Among 9 crystals that contain copper, a crystal with a mean nearest-neighbour distance of 1.8981 Å, within 0.0200 Å, was sought. Candidates were calculated one after another with r2SCAN0 in the unnamed plane-wave code. The following table lists the known mean atomic mass of each candidate.

```
candidate,mean atomic mass (u)
Ga3CuAs2Se2 (P-4m2),73
Cu2Se (Pn-3m),69
Cu8Se3O (F-43m),63
Cu2O (Pn-3m),48
TiZnCuAgS4 (I-4),52
ZnCuAgGeS4 (I-4),55
ZnCuAgSiS4 (I-4),49
ZnCu2SnSe3S (Cm),73
ZnCuAgSnS4 (I-4),60
```

For crystals that contain copper, a higher mean atomic mass had mostly coincided with a larger mean nearest-neighbour distance in earlier results, so candidates were selected with this in mind. The calculation for ZnCuAgGeS4, the first candidate, gave 2.2911 Å. The value exceeded the target, and Cu2O, whose mean atomic mass of 48 u was lower, was calculated next. It gave 1.8404 Å. The last two results, joined by a straight line, pointed to a mean atomic mass of about 49 u. The nearest remaining candidate, ZnCuAgSiS4 with 49 u, gave 2.2351 Å. The closest value obtained was 1.8404 Å, for Cu2O. The results up to that point, read together with the rule used to choose candidates, indicated that the wanted crystal would have a mean atomic mass between 48 u and 49 u. Because no remaining candidate had a mean atomic mass within that range, the search was concluded after three runs without a match.